This memo sets out a search for the thickness of a film with (11-20) faces giving NaBeAs (P6_3/mmc) an ionisation energy of 4.761 eV within 0.004 eV, using r2SCAN calculations in VASP. The settings that can be calculated are 3.8, 5.7, 7.6 and 9.6 Å. Values in between cannot be run.

A first calculation at 5.7 Å yields 4.668 eV. The result falls short of the target, but one run cannot show the trend. A second run at 9.6 Å gives 4.769 eV.

The results at 5.7 Å and 9.6 Å straddle the target. A run at 7.6 Å, in between, gives 4.759 eV. That is close enough to the target, and the search stops at this point.

The table below lists each run in turn, from first to last.

```
thickness (Å)  ionisation energy (eV)
5.7                             4.668
9.6                             4.769
7.6                             4.759
```